Here the task is to find which strain along [111] under uniaxial stress gives K2SeBr6 (Fm-3m) a volume per atom of 33.96 Å³, within 0.03 Å³, and PBE calculations in GPAW do the work. Now, runs can be done at -2, -1, 0, +1 and +2 %, but not at any other setting.

The first run is at 0 %, and it comes out at 33.77 Å³.

The value so far is too low, and since stretching a crystal usually gives it more volume, the next setting to try is +2 %, which gives 34.14 Å³.

From the last two runs, a straight line suggests about +1.0 %. So +1 % is next, being the nearest we have, and it comes out at 33.94 Å³.

That is close enough, and with three runs made the search is finished.